The aim is to find the strain along [100] under uniaxial stress at which the transverse strain of Au4Pb2SbP3 (Cm) reaches -0.7 %, within 0.1 %, using PBEsol calculations in VASP. For now, the runs are limited to the settings -2, -1, +1 and +2 %.

The first run, at -1 %, gives 0.3 %.

Our value at this stage is too high, and a crystal that is stretched in one direction usually shrinks across it. The next setting is therefore +1 %, with a result of -0.3 %.

From the last two runs, a straight line puts the target at about +2.3 %. Closest to that is +2 %, with a result of -0.6 %.

This lies within the tolerance, so the search ends here.